**Finding the pressure that gives O (P4_2/mnm) a set lattice parameter c**

We look for the pressure that brings the lattice parameter c of O (P4_2/mnm) to 3.077 Å, to within 0.020 Å, with r2SCAN+D3(BJ)-ATM calculations run in the unnamed code. Calculations are limited to the settings 0, 1.5, 3 and 4.5 GPa.

A first calculation at 0 GPa yields 3.464 Å. So far the result is too high, and pressure usually shortens the lattice parameters. The search therefore moves to 3 GPa and obtains 3.138 Å. Right direction, too small a step. The next run is further on, at 4.5 GPa, and gives 3.072 Å. At 4.5 GPa the result, 3.072 Å, is close enough to 3.077 Å. The search took three runs. Interpolation between runs puts the exact value of 3.077 Å at about 4.39 GPa.